Searching crystals of three elements for a given Young's modulus

Here we look for a crystal among 12 crystals of three elements with a Young's modulus of 153 GPa, within 5 GPa, calculating the Young's modulus with r2SCAN+D3(BJ) in the unnamed plane-wave code candidate by candidate.

For each candidate, the volume per atom is known from earlier calculations:

```
candidate,structure,volume per atom (Å³)
Na7LiSe4,P-43m,24.4
WMoO4,Cm,11.3
TaMoS4,P-6m2,18.7
Sc2ZnO4,spinel,11.8
La2ReO5,P4/n,14.5
Zn3CdTe4,P-43m,29.6
AsP3Te6,Cm,27.0
SeCO,R3m,23.0
Al4AsP3,Cm,20.8
KNa2Cl3,Immm,24.5
LaIO,P4/nmm,26.4
MoTeSe,P-6m2,22.8
```

The choice here is guided by earlier results for crystals of three elements, where a larger volume per atom has mostly come with a lower Young's modulus.

The search starts with Na7LiSe4, which gives 42 GPa.

Too low. Moving to a smaller volume per atom, the next choice is La2ReO5 (14.5 Å³), which yields 154 GPa.

So this is the crystal in question, and the search stops after two runs.